The aim is an in-plane stress of 5.9 GPa for TiNiSi (Pnma), within 0.6 GPa, by changing the biaxial strain in the (001) plane. Each setting was calculated with PBE, using VASP. Since the calculations can only be done at -2, -1, +1 and +2 %, the question really comes down to which of these settings gets closest.

A first run at -2 % gives -6.9 GPa.

The current result is too low, and more stretching needs more tensile stress. Putting those two together, the next setting to try was +1 %. It gave 3.1 GPa.

The last two points, joined by a straight line, hit the target at about +1.8 %. The nearest setting to that is +2 %, which comes out at 5.9 GPa.

That is close enough to 5.9 GPa, so no further runs were needed.